# Adjustment of biaxial strain in the (010) plane to reach a chosen band gap for NaHO (P2_1/m)

Calculations with HSE06@PBE in GPAW 26.7.0 serve to establish the biaxial strain in the (010) plane at which NaHO (P2_1/m) attains a band gap of 4.79 eV, within 0.01 eV. Before these calculations, all structures were relaxed with PBEsol. The available runs are restricted to the settings 0, +0.75, +1.5 and +2.25 %.

The first run, at 0 %, gives 4.86 eV. Because the initial run was made at the extreme setting and its value was too high, the search could continue in one direction only. At +1.5 % the value is 4.73 eV.

From the last two runs, a linear estimate puts the target at approximately +0.81 %. The next run is therefore at +0.75 %, the nearest setting available, and gives 4.79 eV. The result agrees with the target of 4.79 eV within the tolerance, so no further run is needed.